# Biaxial strain in the (001) plane required for a given volume per atom of Pt (fcc)

The aim is to find the biaxial strain in the (001) plane at which Pt (fcc) has a volume per atom of 14.970 Å³, within 0.020 Å³. The volume per atom is calculated with EAM in LAMMPS. The settings at which a run can be performed are -1.2, 0, +1.2 and +2.4 %, and no intermediate values are available.

At 0 %, the first calculation yields 15.060 Å³. With the result too high, the search turns to the side indicated by physics: stretching a crystal usually gives it more volume. Accordingly, −1.2 % is run next and returns 14.969 Å³. The value is within the tolerance. The search ends.